The question addressed here is the share of Pd replaced by Pt needed for the mean nearest-neighbour distance of Pd (fcc) to reach 2.758 Å within 0.001 Å. It is answered by PET-OMAD-S calculations run in UPET 0.3.1. Calculations are available only at 0, 25, 50, 75 and 100 %.

At 50 %, the starting point, the value is 2.747 Å.

The result lies below the target. To find out which way to move, a second run is made at 75 %, giving 2.758 Å.

This lies within the tolerance, and the search ends after two runs.